For Mg4Te3S (Cm), we look for the biaxial strain in the (001) plane that brings the volume per atom to 30.81 Å³, to within 0.04 Å³, using HSE06 calculations in the unnamed code. For this, the options are -1.5, -0.75, 0, +0.75 and +1.5 %, with nothing outside that list.

Run one is at 0 % and comes out at 30.62 Å³. The value so far is too low. Since stretching a crystal usually gives it more volume, the next run uses +1.5 %, which gives 31.03 Å³. Drawing a straight line through the last two results puts the target near +0.70 %. We run the nearest available setting, +0.75 %, and get 30.83 Å³. This is close enough to 30.81 Å³, and the search ends.